For Si (diamond), the question is what biaxial strain in the (110) plane gives a mean nearest-neighbour distance of 2.323 Å, within 0.004 Å. Runs at different settings were calculated in SIESTA with AM05. It should be kept in mind that runs are possible only at -3, -1.5, 0, +1.5 and +3 %.

At 0 %, the first calculation gives 2.361 Å. Because stretching a crystal usually moves its atoms apart, and the value at this point is too high, it makes sense to move to -1.5 %. This run gave 2.336 Å. The change went the right way without reaching the target. Going further, to -3 %, gives 2.315 Å. No setting gives a result within the tolerance. The settings -3 % and -1.5 % are next to each other, and the target of 2.323 Å falls between their results. Of the two, -3 % comes closest with 2.315 Å, and a linear interpolation places the target at roughly -2.4 %.

To make the steps easier to follow, every run described above is listed in the table below in the order it was made.

| strain (%) | mean nearest-neighbour distance (Å) |
|---|---|
| 0 | 2.361 |
| -1.5 | 2.336 |
| -3 | 2.315 |